The aim is to find which of 16 crystals that contain gallium has a band gap of 2.02 eV, within 0.08 eV. The band gap is calculated with PBE in CP2K, one candidate at a time.

From earlier calculations, the formation energy is known for every candidate. The values are shown below.

```
candidate,formation energy (eV/atom)
GaCuBiI (P6_3mc),0.17
Lu2GaInO6 (P-3m1),-2.32
AlGa5Sb3N3 (Pm),-0.08
Ga3AsN4 (P3m1),-0.02
YGaO3 (I4/mcm),-2.56
Ga2B3As2N3 (Cm),-0.13
MnCr3GaSn (P4mm),0.23
LiGaSe2 (R3m),-0.81
SrGaSiH (P3m1),-0.41
GaGeBiS4 (I-4m2),-0.21
AlGa4InP6 (P3m1),-0.42
GaBP2 (P3m1),-0.16
GaIn5N6 (Cm),0.01
Sc2GaN3 (P3m1),-1.24
HfNbGa6 (C2/m),-0.36
AlGaInAs3 (Cm),-0.34
```

The choice is guided by earlier results for crystals that contain gallium, in which a higher formation energy was mostly accompanied by a smaller band gap. The first candidate is GaBP2, whose band gap comes out as 0.38 eV. Since the result is below the target, a crystal with a lower formation energy is chosen next. This is Sc2GaN3, whose formation energy is -1.24 eV/atom, and its result is 2.00 eV. Since this result is within the tolerance of the target value, the search among the candidates is complete.